Our question concerns NaInSe2 (R-3m): which pressure yields a Poisson's ratio of 0.2503 within 0.0010? We proceed by running PBEsol calculations in Quantum ESPRESSO. Calculations are available only at 0, 1, 2 and 4 GPa, so the answer has to be one of these settings.

The first run, at 1 GPa, gives 0.2568.

The result lies above the target, and the direction is not yet known, so we add a run at 0 GPa. It gives 0.2507.

We have thus reached 0.2503 within the tolerance, and the search finishes here.